Search over the biaxial strain in the (100) plane for a desired strain normal to the plane of CaNiGeH (P4/nmm)

The question here is at which biaxial strain in the (100) plane the strain normal to the plane of CaNiGeH (P4/nmm) reaches −0.31 %, within 0.07 %. We answer it with PET-OMat-S calculations in UPET 0.3.1. Only the settings -1, -0.5, +0.5 and +1 % were available for the runs.

A first calculation at −1 % gives a value of 0.64 %. Because a crystal that is stretched in a plane usually gets thinner across it, a result that is too high tells us which side of the range to try next. We therefore choose +0.5 % and obtain −0.33 %. This lies within the tolerance, which completes the search.